At which strain along [111] under uniaxial stress does the uniaxial stress of Zr6ZnNi (Pm-3) reach 1.1 GPa, within 0.1 GPa? We answer this with PET-MAD-S 1.6 calculations in UPET 0.3.1. The setting must come from the list -1.6, -0.8, +0.8 and +1.6 %, as these are the only values at which a run is possible.

The first run, at +0.8 %, gives 0.7 GPa. So far the value is too low. Given that more stretching needs more tensile stress, the search turns to +1.6 %, where the calculation yields 1.4 GPa. No available setting meets the target of 1.1 GPa. It lies between the results for the neighbouring settings +0.8 % and +1.6 %, but both miss the tolerance. The search reports +1.6 % as the closest, with 1.4 GPa, and a linear interpolation places the target at about +1.26 %.